Our question concerns TaNbAl2O8 (Cm): for which biaxial strain in the (001) plane is its strain normal to the plane equal to −0.76 %, within a tolerance of 0.08 %? We answer it by calculation, using SIESTA with WC. It should be kept in mind that runs are possible at -1.5, -0.75, +0.75 and +1.5 % and at no other settings.

A first calculation is made at −1.5 %. The result is 0.86 %. Our result is too high, and we use what is known to decide the next step. As a crystal that is stretched in a plane usually gets thinner across it, the appropriate setting is −0.75 %. With it we obtain 0.40 %.

The last step went in the right direction but not far enough, so we go further, to +1.5 %. This gives −0.81 %. This lies within the tolerance, and we stop the search at this point.